# Finding the thickness of a film with (010) faces that gives FeCoB2 (Amm2) a wanted net spin moment per atom

The task: find the thickness of a film with (010) faces at which FeCoB2 (Amm2) has a net spin moment per atom of 0.445 μB, to within 0.006 μB. Each run is a PBE calculation in SIESTA 5.4.2. Keep in mind that runs can be done at 4.3, 5.7, 7.2 and 8.6 Å and nowhere in between.

At 5.7 Å, the first result is 0.464 μB.

The value is too high. With only one run we cannot yet tell which direction lowers it, so a second run follows at 7.2 Å: 0.448 μB.

The result is within the tolerance, so no more runs are needed. The search took two runs.